Finding the pressure for a set lattice parameter a in Si2N2O (Cmc2_1)

The task is to find the pressure that brings the lattice parameter a of Si2N2O (Cmc2_1) to 8.8473 Å, within 0.0200 Å. Each run uses PBEsol in VASP. Only the settings 0, 4, 8 and 16 GPa are available for this search.

At 16 GPa, the first calculation gives 8.5558 Å. The current value is too low. It is known that pressure usually shortens the lattice parameters. This points the search to 4 GPa, and the run there gives 8.8476 Å. With this result inside the tolerance, the search concludes after two runs.